The aim is to find the share of Mg replaced by Ag that brings the distance to the site's neighbours of MgGeP2 (I-42d) to 2.5388 Å within 0.0020 Å, using r2SCAN calculations performed in the unnamed code. The available runs are restricted to the settings 0, 6.25, 10 and 25 %.

The initial run is made at 25 % and gives 2.4935 Å. Because the initial run was made at the extreme setting and its value was too low, the search could continue in one direction only. At 10 % the value is 2.4953 Å. The last change went the right way but fell short, so the next run is made further on, at 0 %. It gives 2.5402 Å. With this result the target of 2.5388 Å is met within the tolerance, and the search ends. Interpolation between the runs places exactly 2.5388 Å at about 0.31 %.